Using PBEsol in VASP 6.6.1, we calculate the ionisation energy of 15 films that contain calcium one at a time until one comes to 3.57 eV, within 0.20 eV. Earlier calculations provide the band gap of every candidate. We collect them in the following table.

<table>
<tr><th>candidate</th><th>crystal structure</th><th>film</th><th>band gap (eV)</th></tr>
<tr><td>Ca2SnO4(100)</td><td>Pbam</td><td>8.6 Å</td><td>1.7</td></tr>
<tr><td>SrCa4S5(11-20)</td><td>R-3m</td><td>8.1 Å</td><td>2.2</td></tr>
<tr><td>CaMgC2N4(010)</td><td>C2/m</td><td>3.4 Å</td><td>3.9</td></tr>
<tr><td>CaMgTe2(11-20)</td><td>P3m1</td><td>4.7 Å</td><td>2.5</td></tr>
<tr><td>Ca2AuN(110)</td><td>Cmcm</td><td>3.4 Å</td><td>0.6</td></tr>
<tr><td>CaPbF4(010)</td><td>P2_1/m</td><td>3.8 Å</td><td>5.1</td></tr>
<tr><td>BaCa2As2(100)</td><td>Cmc2_1</td><td>6.9 Å</td><td>0.3</td></tr>
<tr><td>Ca3AsN(001)</td><td>Pnma</td><td>13.3 Å</td><td>0.5</td></tr>
<tr><td>Sr2Ca2H7Cl(010)</td><td>–</td><td>14 Å, Cl at the surface</td><td>3.0</td></tr>
<tr><td>CaBrCl(110)</td><td>P2/m</td><td>14.2 Å</td><td>4.5</td></tr>
<tr><td>SrCaF4(11-20)</td><td>R-3m</td><td>5.9 Å</td><td>5.4</td></tr>
<tr><td>CaCdS2O8(010)</td><td>Amm2</td><td>6.9 Å</td><td>3.9</td></tr>
<tr><td>CaZnCdSb2(11-20)</td><td>P3m1</td><td>6.8 Å</td><td>0.4</td></tr>
<tr><td>Ca2NCl(11-20)</td><td>R-3m</td><td>9.0 Å</td><td>1.1</td></tr>
<tr><td>KCaCO3F(11-20)</td><td>P-6m2</td><td>12.7 Å</td><td>4.1</td></tr>
</table>

To choose the next candidate, we rely on a trend seen in earlier results for films that contain calcium: a larger band gap mostly comes with a higher ionisation energy.

We start with KCaCO3F(11-20), which gives 5.81 eV.

That is too high, so next comes a crystal with a smaller band gap: Ca2SnO4(100), whose band gap is 1.7 eV. It gives 5.64 eV.

To bring the result down, we choose BaCa2As2(100), whose band gap is smaller at 0.3 eV. The calculation gives 3.49 eV.

Its value matches the target of 3.57 eV within the tolerance, so this is the crystal the search was meant to find.